Here's a search for the biaxial strain in the (0001) plane at which ZrHf2NbS8 (P-3m1) has a volume per atom of 19.687 Å³ (tolerance 0.050 Å³). All runs are PBE+D3(BJ), done in VASP. Only -3, -2, -1 and 0 % are available as settings for the runs, so intermediate values can't be checked directly.

The first run, at -1 %, gives 20.396 Å³.

The value so far is too high. Since stretching a crystal usually gives it more volume, the next setting to try is -3 %, which gave 19.692 Å³.

That sits within the tolerance of the target, so no further runs are needed. Total: two runs.